Searching crystals of three elements for a given band gap

Exercise: which of 12 crystals of three elements has a band gap of 1.39 eV, within 0.09 eV? The band gap is calculated with PBEsol+D3(BJ) in GPAW 26.7.0, one candidate at a time. Before these calculations, the crystal structures were relaxed with r2SCAN.

For each candidate, the mean atomic mass is given:

| candidate | mean atomic mass (u) |
|---|---|
| AlAgO2 (R-3m) | 42 |
| MgHg4S5 (I-4) | 99 |
| Zn5PbTe6 (P3m1) | 108 |
| Si4GeSn3 (P3m1) | 68 |
| Al2SeS2 (Imm2) | 39 |
| In4As3P (P-43m) | 89 |
| Mg2TeSe (I-42d) | 64 |
| ZnSiCl6 (R-3) | 38 |
| Ga2BiAs (P-4m2) | 106 |
| MgZnO2 (P3m1) | 30 |
| AuSn2Pb2 (Ccc2) | 170 |
| AuSn2Sb2 (C222) | 136 |

Use the trend found earlier for crystals of three elements: a higher mean atomic mass mostly means a smaller band gap. We start with AuSn2Pb2: 0.00 eV. The result is below the target, so we move to a lower mean atomic mass and take MgHg4S5, at 99 u. Result: 0.22 eV. This is too low, so a crystal with a lower mean atomic mass comes next: AlAgO2, with a mean atomic mass of 42 u. It gives 1.44 eV. This is the crystal sought, found after three runs.